## A target net spin moment per atom among films with (100) faces

Which of 15 films with (100) faces has a net spin moment per atom of 0.879 μB, within 0.080 μB? Calculations with r2SCAN in the unnamed plane-wave code, one candidate at a time, can find out. Before these calculations, the crystal structures had been relaxed with PBEsol. Previous calculations supply the density of states near the Fermi level for all of the candidates, collected here.

```
candidate	crystal structure	film	DOS within 0.2 eV of the Fermi level (states/eV per atom)
Co3PdRu3Si3Ge2(100)	–	14 Å, Pd at the surface	0.36
CoCu2(100)	C2/m	18.4 Å	0.60
Mn2Fe2Co(100)	C2/m	11.5 Å	0.80
FeCo2Ni2(100)	–	11 Å, Co at the surface	0.93
FeMoSi2(100)	P2_1	9.3 Å	0.56
MnGaNi2(100)	I4/mmm	7.5 Å	0.56
Mn2Fe3Co4Ni6(100)	–	11 Å, Mn at the surface	0.72
CoRuSiGe(100)	P2_1	4.6 Å	0.66
Mn4P3Te(100)	–	10 Å, Te at the surface	0.38
MnFe5(100)	P2/m	9.6 Å	0.74
Mn2PtRuP2(100)	Pmn2_1	7.3 Å	0.56
Ti2Nb2SeO7(100)	–	13 Å, Se at the surface	0.35
Fe4Ni(100)	–	12 Å, Fe at the surface	0.60
FeCoNi(100)	I4mm	6.1 Å	0.76
Mn3Co3Br2F10(100)	–	10 Å, Br at the surface	0.19
```

Among films with (100) faces, a higher density of states near the Fermi level has mostly gone together with a larger net spin moment per atom in earlier results, and that pattern guides the search.

1. The first candidate is MnFe5(100), and its net spin moment per atom comes out as 2.397 μB.
2. Since the value is above the target, Co3PdRu3Si3Ge2(100) follows, its density of states near the Fermi level of 0.36 states/eV per atom being lower. It returns 0.402 μB.
3. Going by a straight line through the last two results, the target should sit at a density of states near the Fermi level of about 0.45 states/eV per atom. Next comes Mn4P3Te(100) (0.38 states/eV per atom), giving 1.177 μB.

In the end, no crystal turned up. Between 0.36 states/eV per atom and 0.38 states/eV per atom is where the density of states near the Fermi level of the sought crystal ought to fall, according to both the rule behind the search and the values obtained so far, but every candidate not yet tried lies outside that band. The best near miss was Mn4P3Te(100), at 1.177 μB.